Screening crystals of space group Cm that contain sulfur for a target minimum direct gap

Which of 11 crystals of space group Cm that contain sulfur reaches a minimum direct gap of 1.537 eV, within 0.060 eV? To answer this, I computed the minimum direct gap of one candidate at a time with HSE06@PBE in GPAW. I took the crystal structures from earlier relaxations performed with r2SCAN+D3(BJ).

For all candidates the mean atomic mass is available beforehand. I list it in the following table.

\begin{tabular}{lr}
\hline
candidate & mean atomic mass (u) \\
\hline
In8Te2Se3S3 & 94.18 \\
HfSn2SeS5 & 72.80 \\
Sb6Te4Se4S & 105.93 \\
ZrHfSe2S2 & 81.96 \\
In6Te2Se3S & 101.09 \\
W5Se4S6 & 95.16 \\
Bi3SbTe5S & 141.88 \\
Pt2Sn2SeS7 & 77.58 \\
WMo3Se2S6 & 68.50 \\
In3TeSeS & 97.18 \\
ZrHfSe3S & 89.78 \\
\hline
\end{tabular}

The choice of candidates was guided by earlier results for crystals of space group Cm that contain sulfur, in which a higher mean atomic mass was mostly accompanied by a smaller minimum direct gap.

My first calculation was for ZrHfSe3S, giving 1.328 eV.

The result lies below the target, which calls for a lower mean atomic mass. I took Pt2Sn2SeS7, at 77.58 u, and its calculation gave 2.170 eV.

A straight line through the last two results puts the target at a mean atomic mass of about 86.75 u. Of the remaining candidates, ZrHfSe2S2 comes closest, at 81.96 u, and it gave 1.506 eV.

The crystal thus meets the criterion, and the search was complete after three runs.